Which pressure gives MnGa (P4/mmm) a lattice parameter a of 2.6517 Å, within 0.0020 Å? Runs with r2SCAN in VASP 6.6.1 settle it. No setting other than 0, 3, 6 and 9 GPa can be run.

Starting point: 0 GPa, giving 2.6860 Å.

The current result is too high. Because pressure usually shortens the lattice parameters, the step goes to 3 GPa. It gives 2.6671 Å.

The linear estimate from the last two runs is about 5.4 GPa, so the next run is at 6 GPa, the closest available setting: 2.6519 Å.

The result is close enough to 2.6517 Å, and the search ends here.